Tuning of the density of Sc2Se3 (Pnma) by biaxial strain in the (001) plane

For Sc2Se3 (Pnma), the biaxial strain in the (001) plane giving a density of 5.040 g/cm³ within 0.010 g/cm³ is located with vdW-DF3-opt1 calculations in Quantum ESPRESSO. Calculations can be carried out only at 0, +1.5, +3 and +4.5 %.

A first run is made at 0 %, giving 5.278 g/cm³.
It is known that stretching a crystal usually lowers its density. With the current value too high, +1.5 % was therefore chosen next, and 5.195 g/cm³ was obtained.
The linear estimate based on the last two runs is +4.3 %. Taking the nearest available setting, +4.5 %, yields 5.037 g/cm³.
Since the target is reached within the tolerance, the search is complete.

Listed below are all of the runs mentioned, in the order in which they were performed.

```
strain (%)  density (g/cm³)
0                     5.278
1.5                   5.195
4.5                   5.037
```